### Finding the pressure that sets the volume per atom of Zr3HfSe8 (P-43m)

Which pressure gives Zr3HfSe8 (P-43m) a volume per atom of 23.01 Å³, within 0.03 Å³? Runs with GFN1-xTB in tblite 0.8.0 are used to find it. Runs are available only at 0, 0.5, 1 and 2 GPa.

Run one is at 1 GPa and gives 23.34 Å³. So far the result is too high. Because pressure lowers the volume per atom, the search moved to 2 GPa. That run gave 23.01 Å³. No further runs are needed. The tolerance is met.